## Screening crystals that contain indium for a target effective electron mass

We are given 14 crystals that contain indium and wish to find one whose effective electron mass lies within 0.020 mₑ of 0.208 mₑ. The effective electron mass is computed for a single candidate at a time, with LAK in VASP 6.6.1. From earlier calculations, the band gap of each candidate is already known, as listed below.

\begin{tabular}{lrr}
\hline
candidate & structure & band gap (eV) \\
\hline
AlIn3P4 & Pm & 1.92 \\
AlInAs2 & P-4m2 & 1.35 \\
InP & wurtzite & 1.38 \\
GaIn4BN6 & P3 & 0.78 \\
ScIn3N4 & P3m1 & 1.04 \\
YGaIn4N6 & P3 & 1.23 \\
Ga2InBN4 & Pm & 1.87 \\
AlIn3As4 & Pm & 0.73 \\
AlIn3N4 & Pm & 0.95 \\
YScInN3 & P3m1 & 1.75 \\
GaInP2 & P-4m2 & 1.64 \\
Al2InAs3 & P3m1 & 1.55 \\
Sc2Al2InN5 & R-3m & 2.01 \\
AlIn3N4 & P3m1 & 0.81 \\
\hline
\end{tabular}

In earlier results for crystals that contain indium, those with a larger band gap have mostly had a larger effective electron mass, so we choose candidates with this in mind.

Take AlIn3N4 (P3m1) first. Its calculated effective electron mass is 0.108 mₑ.

That is too low, so we turn to a crystal with a larger band gap: ScIn3N4, whose band gap is 1.04 eV. It gives 0.153 mₑ.

Drawing a straight line through the two most recent results, we expect the target near a band gap of 1.32 eV. The closest remaining candidate is AlInAs2, at 1.35 eV, which yields 0.092 mₑ.

This result for AlInAs2 runs against the rule of thumb, showing that other things besides the band gap matter. The search continues. Since the value is too low, we choose GaInP2, with a larger band gap of 1.64 eV, and obtain 0.122 mₑ.

The target has not been reached, and so the next choice is Ga2InBN4, with a larger band gap (1.87 eV). This gives 0.205 mₑ.

This is the crystal we were looking for, so the search ends here.